**Finding the pressure that gives Sr2ScVO6 (P4/mmm) a target mean nearest-neighbour distance**

We want to find the pressure at which Sr2ScVO6 (P4/mmm) has a mean nearest-neighbour distance of 2.0645 Å, to within 0.0010 Å, using PBEsol in SIESTA. Runs are only possible at the following settings: 0, 2, 4 and 6 GPa.

At 6 GPa, the first calculation yields 2.0515 Å.

Our current value is too low. Physics points the way here: pressure usually brings the atoms closer together. Following that, we moved to 2 GPa and obtained 2.0647 Å. This meets the tolerance, and the search is finished.